At which share of Ag replaced by Na does the mean nearest-neighbour distance of LiAgS (half-Heusler) come to 2.654 Å, within 0.004 Å? This is determined from PBE calculations carried out in GPAW 26.7.0. Runs can be performed at 0, 25, 50, 75 and 100 % and at no other settings.

Starting at 50 %, the calculation returns 2.636 Å. This is too low, and a single run does not show in which direction to move. A second run is therefore made at 25 %, giving 2.611 Å. A linear estimate from the last two runs gives about 68 %. Since 75 % is the nearest available setting, it is used next, yielding 2.655 Å. The result is within the tolerance, so the search is complete after three runs.